This search fixes the share of Ge replaced by Si for which GeS2 (P4_2/nmc) reaches a mean nearest-neighbour distance of 2.147 Å, give or take 0.002 Å. Calculations: HSE06+D3(BJ), the unnamed code. We can run the calculations only at 0, 25, 50, 75 and 100 %.

Starting point 25 %. Result: 2.185 Å.

Above target, direction unknown. Second run at 50 %: 2.147 Å.

This meets the target of 2.147 Å, so no further runs are needed.